The task is to find, among 12 crystals of space group I4mm, one with a band gap of 1.104 eV, within 0.100 eV. Candidates are calculated one after another with rSCAN in VASP. Each candidate is listed with its mean atomic mass, which is known beforehand.

```
candidate     mean atomic mass (u)
BaCa3Sb2O                       74
Ba2Ca2BiSbS                    103
WSiGe                           95
NbW2Si5Ge                       75
BaSr3Sb2O                       94
LaIrGe3                        110
BaCa2PbBiSbS                   112
BaSr2CaSb2O                     87
HfWSi                          130
ZrTiPb2O6                       65
Ca2Pb2BiSbS                    122
AlInO2                          43
```

We can use a trend from earlier results for crystals of space group I4mm: those with a higher mean atomic mass mostly show a smaller band gap.

First, BaCa2PbBiSbS is calculated, with a result of 0.597 eV. Because the last result is too low, the next choice is WSiGe, a crystal with a lower mean atomic mass (95 u). It gives 0.000 eV. This goes against the rule: WSiGe is further from the target, not closer. The mean atomic mass evidently does not decide everything, and the search goes on. Since the result is below the target, the next candidate should have a lower mean atomic mass. We choose ZrTiPb2O6 (65 u), which gives 2.535 eV. From a straight line through the two most recent results, the target corresponds to a mean atomic mass of about 82 u. The closest remaining crystal is BaSr2CaSb2O (87 u), with a result of 1.210 eV. A linear estimate from the last two results places the target near a mean atomic mass of 89 u. The nearest remaining candidate is BaSr3Sb2O (94 u), which yields 1.091 eV. This crystal meets the target within the tolerance, and no further candidates need to be checked.